We determine the biaxial strain in the (0001) plane at which Ge (P6_3/mmc) has a density of 4.84 g/cm³. The tolerance is 0.02 g/cm³. Calculations use PET-OMat-S as implemented in UPET 0.3.1. Calculations are available only at -2.4, -1.2, 0, +1.2 and +2.4 %.

Our first run uses 0 % and returns 5.03 g/cm³. The result to date is too high. The next step follows from the fact that stretching a crystal usually lowers its density. Setting +1.2 % gives 4.93 g/cm³. A linear estimate from the last two runs points to about +2.3 %. We run the closest available setting, +2.4 %. This yields 4.83 g/cm³. This agrees with the target within the tolerance, and the search ends.

All runs are listed below in the order in which they were made.

| strain (%) | density (g/cm³) |
|---|---|
| 0 | 5.03 |
| 1.2 | 4.93 |
| 2.4 | 4.83 |